The target is a lattice parameter c of 12.91 Å for Al2O3 (R-3c), with a tolerance of 0.01 Å. The setting varied is pressure, and each point is calculated with PBEsol in VASP. No settings other than 0, 1.5, 3 and 6 GPa can be run.

Starting from 0 GPa gives 13.01 Å. Because pressure usually shortens the lattice parameters, a value that is too high points to 3 GPa as the next setting. That run gives 12.96 Å.

A linear estimate from the last two points gives about 6.0 GPa. The closest setting available, 6 GPa, gives 12.91 Å. This is within the tolerance, so the search ends after three runs.